# Search over biaxial strain in the (100) plane for a target density of Al3Ga4As7 (Cm)

Runs with LDA in GPAW 26.7.0 were carried out on Al3Ga4As7 (Cm) to find the biaxial strain in the (100) plane that gives a density of 4.660 g/cm³, within 0.020 g/cm³. Runs are possible at -2.4, -1.2, 0, +1.2 and +2.4 % and at no other settings.

A first run was made at 0 %, giving 4.692 g/cm³.

With the value so far being too high, the search is moved towards +1.2 %, because stretching a crystal usually lowers its density. This run gives 4.610 g/cm³. With 0 %, the closest result of 4.692 g/cm³ is obtained, but it is not within the tolerance. The target of 4.660 g/cm³ is enclosed by the results for the neighbouring settings 0 % and +1.2 %. If a straight line is drawn between these two results, the target is reached at about +0.5 %.